To pin down the share of Fe replaced by Co at which MnFe3 (P4/mmm) had a maximum atomic spin moment of 2.96 μB, within 0.01 μB, a series of PBE runs was made in VASP 6.6.1. Before these calculations, the crystal structures had been relaxed with PBEsol. Only a fixed set of settings was available for the simulations: 0, 33.3, 66.7, 83.3 and 100 %.

The initial run was made at 83.3 % and gave 2.93 μB. Since the result fell short and a single run said nothing about the direction, 66.7 % was tried next. It gave 2.90 μB. Fitting a straight line to the last two runs gave an estimate of about 100 %. The closest available setting was 100 %, and it yielded 2.96 μB. This matched 2.96 μB closely enough, and the search was complete.